The question taken up next concerns GePbB2C (Ima2): which pressure gives it a mean nearest-neighbour distance of 1.8181 Å, to within 0.0020 Å? It is settled by calculations with MACE-MPA-0 in MACE. Calculations are available at 0, 3, 6, 9 and 12 GPa and at no other settings.

The first run, at 0 GPa, gives 1.8643 Å. The value so far is too high. Since pressure usually brings the atoms closer together, the next setting is 6 GPa, which gives 1.8337 Å. According to a straight line through the two most recent results, the target lies at about 9.1 GPa. Since the nearest setting available is 9 GPa, the next run is made there and gives 1.8255 Å. The linear estimate from the last two runs is about 11.7 GPa, and the nearest available setting, 12 GPa, yields 1.8188 Å. The target of 1.8181 Å is thereby met within the tolerance, after four runs in all.